This search runs through 9 crystals of space group P-3m1 one at a time, calculating the mean nearest-neighbour distance with SevenNet-l3i5 in SevenNet, until one gives 2.6214 Å within 0.0200 Å.

The candidates and their known mean atomic masses:

```
candidate	mean atomic mass (u)
CuAuSn2	124
MnCo9Pt2	81
SrZrI2	108
CoNiTe2	93
Li2AuCl3	53
Ta3Mo3Si2C4	78
Fe3Se2S	60
CuPd5Sn6	109
MnAg2N2	60
```

Previous results on crystals of space group P-3m1 indicate that the mean nearest-neighbour distance is mostly larger when the mean atomic mass is higher. This trend directs the search.

First, Fe3Se2S is calculated. Result: 2.3672 Å.

The value is too low. The candidate MnCo9Pt2 has a higher mean atomic mass, 81 u, and its result is 2.5132 Å.

Fitting a straight line to the last two points places the target near a mean atomic mass of 97 u. CoNiTe2, with 93 u, is nearest among those left and yields 2.6208 Å.

The crystal meets the criterion, so no further candidate is needed. Total: three runs.